Finding the pressure that gives Nb3VN4 (R-3m) a chosen mean nearest-neighbour distance

Our question is at what pressure the mean nearest-neighbour distance of Nb3VN4 (R-3m) reaches 2.1252 Å, allowing a tolerance of 0.0020 Å. To answer it, we run calculations with r2SCAN in VASP. Only 0, 4, 8 and 16 GPa are available as settings for the runs, and any answer must be chosen from among them.

At 0 GPa, the starting point of the search, the result is 2.1594 Å. Since the result so far is too high and since pressure usually brings the atoms closer together, the sensible next step is 8 GPa. Running it gives 2.1420 Å. From a linear estimate based on the latest two runs, the target should be reached at about 15.7 GPa. We choose 16 GPa as the nearest setting and obtain 2.1260 Å. The result lies within the tolerance, which means the search is finished. Reaching 2.1252 Å took three runs.

It helps to see the runs side by side, so the table that follows collects them in the order we ran them.

```
pressure (GPa),mean nearest-neighbour distance (Å)
0,2.1594
8,2.1420
16,2.1260
```